This section determines the share of Sn replaced by Al required for SrLiSn (P6_3/mmc) to reach a formation energy of -0.5056 eV/atom within 0.0300 eV/atom. All runs were performed in SIESTA at the PBEsol level. The runs are restricted to the settings 0, 25, 50, 75 and 100 %.

Starting at 75 % gave -0.2368 eV/atom.

As the result lies above the target and the trend is not yet known, a second point was calculated at 25 %, with the result -0.5064 eV/atom.

At 25 %, the result of -0.5064 eV/atom satisfies the target of -0.5056 eV/atom. In total, two runs were needed.

If exactly -0.5056 eV/atom is required, interpolation between the runs gives a setting of about 25.1 %.